## Selecting one of the crystals that contain copper by its bulk modulus

In this section, 11 crystals that contain copper were searched for one with a bulk modulus of 62.88 GPa to within 4.00 GPa. The runs were made one after another with PET-OMat-S in UPET. Values of the volume per atom, known for each candidate from earlier work, are given in the table below.

```
candidate           volume per atom (Å³)
FeCu (R-3m)                       11.705
Al2NiCu (Heusler)                 12.517
Al6Co2Ni3Cu (Pmm2)                12.062
Al5Cu4Au (Cm)                     14.764
NiCu2Sn (F-43m)                   13.837
Cu2AuPdSn2 (I4mm)                 17.957
Cu3SbTe4 (Pm-3m)                  23.819
Al2Cu2SeS3 (C2)                   19.490
Mg3Cu3Bi4 (P-43m)                 27.553
NbCu3Te2S2 (Cmm2)                 22.710
Co2NiCu2Ru3 (C222)                12.219
```

Previous results had indicated that, among crystals that contain copper, a larger volume per atom usually meant a lower bulk modulus, and candidates were chosen with this in view. Starting with FeCu, the calculation gave 122.44 GPa. As the value was above the target, Al2Cu2SeS3 was calculated next, having a larger volume per atom, 19.490 Å³. It gave 77.05 GPa. A linear estimate from the last two results placed the target near a volume per atom of 21.920 Å³. The closest remaining candidate was NbCu3Te2S2, with 22.710 Å³, which gave 65.48 GPa. The crystal examined last was accordingly the one being looked for.